The task is to find a crystal with a volume per atom of 20.28 Å³, within 0.50 Å³, among 12 crystals of two elements. Calculations run one by one with PBE in VASP.

Each candidate's mean atomic mass is known in advance:

| candidate | mean atomic mass (u) |
|---|---|
| Al5Cl2 (P4/mmm) | 29.40 |
| Al4Cu (I4/mmm) | 34.29 |
| Hf4Si (Im-3m) | 148.41 |
| Al3Au (I4/mmm) | 69.48 |
| Si2Cl (antifluorite) | 30.54 |
| PtGe (Pnma) | 133.86 |
| B2Te3 (P-62m) | 80.88 |
| AlO2 (P-4n2) | 19.66 |
| CsSe2 (cubic Laves) | 96.95 |
| ScTa (Pmma) | 112.95 |
| LiH3 (Fm-3m) | 2.49 |
| As2Se (I4_1/amd) | 76.27 |

The search relies on earlier results for crystals of two elements. In these, the volume per atom is mostly larger where the mean atomic mass is higher.

The search starts with LiH3, which gives 5.12 Å³. The value is too low, so the search moves to a higher mean atomic mass. ScTa has 112.95 u, and its result is 20.57 Å³. The target was 20.28 Å³. This crystal meets it. No further candidates are needed.